Which of the point defects in crystals that contain indium reaches the target change in volume per atom

We ask which of 8 point defects in crystals that contain indium has a change in volume per atom of 0.5 %, within 0.1 %, and calculate the change in volume per atom one candidate at a time with vdW-DF3-opt2 in Quantum ESPRESSO 7.5.

Each candidate already has a calculated distance to the site's neighbours, shown in the table.

```
candidate  crystal structure                      defect  mean distance to neighbours (Å)
Sc3InN                 Pm-3m   P-doped, cell of 40 atoms                             2.40
In2Ge2O7                C2/m  Si-doped, cell of 33 atoms                             1.65
In2CdO4               spinel                      25% Ga                             2.05
InAs                wurtzite                    12.5% Si                             2.58
InSb             zinc blende  Na-doped, cell of 32 atoms                             2.91
AlInP2                 I-42d  Ge-doped, cell of 32 atoms                             2.47
CuInS2                 I-42d   P-doped, cell of 32 atoms                             2.36
InSe                   P-6m2  Ir-doped, cell of 32 atoms                             2.44
```

Earlier results for point defects in crystals that contain indium show that those with a larger distance to the site's neighbours mostly have a larger change in volume per atom. This guides the choice of candidates. Our first calculation, on Si-doped In2Ge2O7, returns -2.0 %. Too low. The next candidate, In2CdO4 with 25% Ga, has a larger distance to the site's neighbours (2.05 Å) and yields -4.5 %. With In2CdO4 with 25% Ga, the value moves away from the target despite the rule of thumb. The distance to the site's neighbours is thus not the only factor, and we go on. Since the value lies below the target, we choose a larger distance to the site's neighbours and calculate Na-doped InSb (2.91 Å), which gives 0.5 %. With this result the search finds its crystal and stops after three runs.